Finding the thickness of a hydrogen-capped film with (111) faces that gives Si (diamond) a target electron affinity

Using TPSS in VASP, I searched for the thickness of a hydrogen-capped film with (111) faces that gives Si (diamond) an electron affinity of 3.756 eV, within 0.020 eV. The geometries used here had been relaxed with PBE in advance. I can give results for 6.3, 9.5, 12.6 and 15.8 Å only, since these are the settings at which runs are possible.

The run at 15.8 Å comes first and gives 3.821 eV. At the extreme setting used first, the computed value is too high. The remaining settings lie on a single side, and 12.6 Å is taken next. It gives 3.763 eV. This result is within the tolerance, which ends the search after two runs.